This search looks for the pressure that gives GaNi2Cu2Ag3 (Pmmm) a lattice parameter b of 3.9542 Å ± 0.0050 Å. The runs are made with PBEsol in SIESTA. Runs are possible only at 0, 3, 6, 9 and 12 GPa.

The first run, at 0 GPa, gives 3.9992 Å. So far the value is too high. It is known that pressure usually shortens the lattice parameters. This points to 6 GPa as the next setting. The result is 3.9540 Å. This matches the target of 3.9542 Å within the tolerance. The search stops here. Interpolation between the runs puts exactly 3.9542 Å at about 5.97 GPa.